Among 12 films that contain bromine, the workflow seeks one with an ionisation energy within 0.1 eV of 7.7 eV, calculating the ionisation energy with HSEsol in VASP for one candidate at a time. Before these calculations, each structure was relaxed with PBEsol. Each candidate's band gap, as obtained in earlier calculations, is given here.

| candidate | crystal structure | film | band gap (eV) |
|---|---|---|---|
| Sc2BiSBrO3(101) | – | 7 Å, S at the surface | 3.90 |
| Ca2BrF3(010) | – | 7 Å, Br at the surface | 6.47 |
| KBrO3(11-20) | R3m | 8.9 Å | 5.67 |
| Ge4Br(111) | – | 13 Å, H-capped, Br at the surface | 0.85 |
| LiCrPBr(11-20) | P3m1 | 7.0 Å | 0.89 |
| Na4H2BrCl(11-20) | – | 7 Å, Br at the surface | 4.28 |
| Sc2BiSeBrO3(101) | – | 7 Å, Se at the surface | 3.48 |
| Rb2Ag5Br7(110) | – | 14 Å, Rb at the surface | 1.84 |
| AgBr(110) | – | 14 Å, Ag at the surface | 1.92 |
| Sc2BiBrO4(101) | P4/mmm | 7.2 Å | 3.90 |
| LiCuBr2(100) | Pmn2_1 | 8.0 Å | 3.70 |
| Na2Ag5Br7(110) | – | 14 Å, Na at the surface | 2.50 |

Among films that contain bromine, earlier results show that a larger band gap mostly goes with a higher ionisation energy. This guides the choice of candidates.

Run 1: Ge4Br(111), giving 5.9 eV. Next, with a larger band gap: Sc2BiSeBrO3(101) (3.48 eV), giving 6.9 eV. A straight line through the last two results puts the target at a band gap of about 5.58 eV. Of the remaining candidates, KBrO3(11-20) comes nearest (5.67 eV) and gives 7.7 eV. The crystal therefore meets the target 7.7 eV, which completes the search.